Finding a crystal with the required band gap among crystals that contain zinc

Task: among 11 crystals that contain zinc, identify one whose band gap is 1.8 eV to within 0.1 eV. The band gap is obtained with GLLB-SC calculations in GPAW, one crystal at a time. All structures were first relaxed using r2SCAN. The table gives the known mean atomic mass of each candidate.

<table>
<tr><th>candidate</th><th>structure</th><th>mean atomic mass (u)</th></tr>
<tr><td>Zn3PbTe2Se2</td><td>Pm</td><td>102.06</td></tr>
<tr><td>Zn3HgSeS3</td><td>P3m1</td><td>71.49</td></tr>
<tr><td>ZnCd3Se4</td><td>P3m1</td><td>89.81</td></tr>
<tr><td>Zn5PbTe6</td><td>P3m1</td><td>108.31</td></tr>
<tr><td>MgZnO2</td><td>P-6m2</td><td>30.42</td></tr>
<tr><td>Zn3HgTe4</td><td>P3m1</td><td>113.39</td></tr>
<tr><td>KZnF3</td><td>cubic perovskite</td><td>32.29</td></tr>
<tr><td>ZnO</td><td>P4_2/mnm</td><td>40.69</td></tr>
<tr><td>Mg3Zn2Pb3S8</td><td>C2/m</td><td>67.61</td></tr>
<tr><td>Zn4SiGeSn2N8</td><td>P1</td><td>44.48</td></tr>
<tr><td>ZnSiSb2</td><td>I-42d</td><td>84.25</td></tr>
</table>

Earlier results for crystals that contain zinc show that those with a higher mean atomic mass mostly have a smaller band gap. This guides the choice.

Starting with Zn3PbTe2Se2, the calculated band gap is 1.1 eV. The value is too low. Moving to a lower mean atomic mass, ZnCd3Se4 (89.81 u) gives 1.5 eV. Linearly, the target corresponds to a mean atomic mass of about 80.62 u. Among the remaining crystals, ZnSiSb2, with 84.25 u, is nearest. It gives 1.0 eV. Contrary to the rule of thumb, ZnSiSb2 took the result further from the target. The mean atomic mass alone does not decide the matter, and we go on. Since the value falls short of the target, we choose a lower mean atomic mass: Mg3Zn2Pb3S8 (67.61 u), which gives 1.9 eV. This is the crystal we were looking for, so the search ends here.